# Adjusting biaxial strain in the (0001) plane to reach a target minimum direct gap in Sb2Te2Se (R3m)

The question is: what biaxial strain in the (0001) plane brings the minimum direct gap of Sb2Te2Se (R3m) to 0.25 eV, to within 0.01 eV? The calculations use PBE+D3(BJ) in Quantum ESPRESSO 7.5. For this question, the set of allowed settings is fixed: -1.6, -0.8, 0 and +0.8 %.

We start at 0 %. The result is 0.21 eV. This is too low. One run does not show which direction to go, so a second run is made at -0.8 %. It gives 0.25 eV. This lies within the tolerance around the target, and the search is complete after two runs.